Among 12 crystals that contain gallium, a crystal is sought whose formation energy equals -0.17 eV/atom, within 0.01 eV/atom. Each candidate is calculated in turn with PET-OMat-S in UPET.

Values of the mean nearest-neighbour distance, taken from earlier calculations, are shown for every candidate in the table.

| candidate | structure | mean nearest-neighbour distance (Å) |
|---|---|---|
| AlGa5P6 | C222 | 2.3823 |
| Sc2NbVGa4Sb4 | C222 | 2.7959 |
| GaIn3P4 | R3m | 2.5025 |
| Hf3Ga2W3 | R32 | 2.6719 |
| Al4Ga3Sb5As2 | R3m | 2.6114 |
| Ga4In4Bi3SbAs4 | R3m | 2.6048 |
| Al2Ga2BiAs3 | Fmm2 | 2.5244 |
| Al3Ga3In2N8 | Pm | 1.9508 |
| AlGa4AsP4 | Imm2 | 2.3973 |
| Al3GaSbAs2P | Cm | 2.4721 |
| Ga2In2SbP3 | Cm | 2.4800 |
| Al2Ga2InP5 | R3m | 2.3950 |

For crystals that contain gallium, earlier results indicate that the formation energy is mostly higher where the mean nearest-neighbour distance is larger. This trend guides the choice. Calculation begins with Ga2In2SbP3, which gives -0.22 eV/atom. This is too low, so a crystal with a larger mean nearest-neighbour distance comes next: Al2Ga2BiAs3, whose mean nearest-neighbour distance is 2.5244 Å. It gives -0.25 eV/atom. With Al2Ga2BiAs3, the value moves away from the target despite the rule of thumb, so the mean nearest-neighbour distance cannot be all that counts. The search proceeds. Because the last result is too low, Al4Ga3Sb5As2 is chosen next for its larger mean nearest-neighbour distance, 2.6114 Å. It yields -0.17 eV/atom. The result matches the target of -0.17 eV/atom within the tolerance, so this is the crystal that was looked for.